Calculations with r2SCAN in the unnamed plane-wave code are used to find, among 13 lead-doped crystals, a crystal whose gap between filled and empty levels equals 0.42 eV to within 0.06 eV. Only one candidate is calculated at a time. The candidates are listed below together with their distance to the site's neighbours, taken from earlier calculations.

| candidate | crystal structure | defect | mean distance to neighbours (Å) |
|---|---|---|---|
| Ga4GeO8 | C2/m | Pb-doped, cell of 26 atoms | 2.257 |
| ScSbTe2Se | – | Pb-doped, sheet, cell of 35 atoms | 3.019 |
| In3AgP2Te2 | P-4m2 | Pb-doped, cell of 32 atoms | 2.862 |
| Ti3Ga | P6_3/mmc | Pb-doped, cell of 24 atoms | 2.913 |
| SrSnS3 | Pnma | Pb-doped, cell of 40 atoms | 2.682 |
| SiSn6O8 | F-43m | Pb-doped, cell of 30 atoms | 2.226 |
| SiO2 | rutile | Pb-doped, cell of 48 atoms | 2.040 |
| AlGaIn2As2P2 | Fmm2 | Pb-doped, cell of 32 atoms | 2.733 |
| AlGaB4N6 | Cm | Pb-doped, cell of 72 atoms | 2.095 |
| Mg2InAgTe4 | I-42m | Pb-doped, cell of 40 atoms | 3.008 |
| Ga2InAs3 | Cm | Pb-doped, +0.8% biaxial strain in the (10-10) plane, cell of 24 atoms | 2.729 |
| Cu2ZnSnS4 | I-4 | Pb-doped, cell of 32 atoms | 2.753 |
| Al2O3 | C2/m | Pb-doped, cell of 40 atoms | 2.119 |

For lead-doped crystals, a larger distance to the site's neighbours has been found in earlier results to go mostly with a smaller gap between filled and empty levels, and the selection was guided accordingly.

1. The search is started with Pb-doped AlGaB4N6, which gives 0.58 eV.
2. This result is too high, so a crystal with a larger distance to the site's neighbours is taken next: Pb-doped Al2O3, with a distance to the site's neighbours of 2.119 Å. It gives 0.45 eV.

This is within the tolerance of the target, 0.42 eV, and this crystal is therefore identified as the one sought. The search ended after two runs.